### A search for a wanted Young's modulus among crystals of three elements

The question is which of 11 crystals of three elements has a Young's modulus of 77 GPa, within 10 GPa. The Young's modulus is calculated for one candidate at a time, with PBEsol in VASP. For each candidate, earlier calculations provide the volume per atom. The table collects these values.

```
candidate     structure  volume per atom (Å³)
Li2GaPd           F-43m                 13.57
K8Se3S            Pm-3m                 35.86
K2AgP              Cmcm                 27.40
ZrTiN2             R-3m                 10.57
NbRuAs     half-Heusler                 17.13
CdSnP2            P-4m2                 25.07
Rb3LiI4           Pm-3m                 44.53
PdAsSe            P2_13                 18.73
B4SbP3            P-43m                 12.98
RbMgSb           P4/nmm                 33.29
MgTiS3              R-3                 18.69
```

Within crystals of three elements, crystals with a larger volume per atom mostly show a lower Young's modulus. This comes from earlier results. It guides which candidate we try.

1. The search begins with PdAsSe, which gives 111 GPa.
2. The value is too high. We therefore choose a crystal with a larger volume per atom. That crystal is CdSnP2, with 25.07 Å³. It gives 76 GPa.

This is within the tolerance of the target. This crystal is the one we were looking for.